## Searching crystals that contain selenium for a crystal with a target band gap

Among 14 crystals that contain selenium, I searched for one whose band gap is 0.48 eV to within 0.10 eV. Each candidate was calculated separately with HLE17 in VASP. All structures used here had first been relaxed with r2SCAN.

I list the candidates with their mean atomic mass, which was available before the search.

\begin{tabular}{lr}
\hline
candidate & mean atomic mass (u) \\
\hline
MgCdSe2 (P-4m2) & 73.66 \\
Ag3PSe4 (Pmn2\_1) & 83.81 \\
ZnCdSe2 (P3m1) & 83.93 \\
HfGeSe4 (I4\_1/a) & 94.50 \\
MoSe2 (rutile) & 84.63 \\
InTlSe2 (R3m) & 119.29 \\
GaCuSe2 (I-42d) & 72.80 \\
Ca2MgSe3 (P-3m1) & 56.90 \\
SiSe2 (C222\_1) & 62.01 \\
InAuSe2 (R3m) & 117.43 \\
InCuSe2 (I-42d) & 84.08 \\
LaAlSe3 (cubic perovskite) & 80.56 \\
ZnGaAgSe3 (Cm) & 79.98 \\
GeSe2 (P3\_121) & 76.86 \\
\hline
\end{tabular}

I guide the choice by a trend seen in earlier results for crystals that contain selenium: those with a higher mean atomic mass mostly have a smaller band gap.

My first calculation was for ZnCdSe2. It gave 1.59 eV.

The result is above the target. Next came HfGeSe4, with a higher mean atomic mass of 94.50 u, which gave 0.00 eV.

The two latest results, joined by a straight line, point to a mean atomic mass of roughly 91.31 u. I chose MoSe2, whose mean atomic mass of 84.63 u is closest, and got 0.00 eV.

Since the value falls short of the target, I took InCuSe2, whose mean atomic mass is lower at 84.08 u. The result was 0.46 eV.

This crystal is the one I was looking for.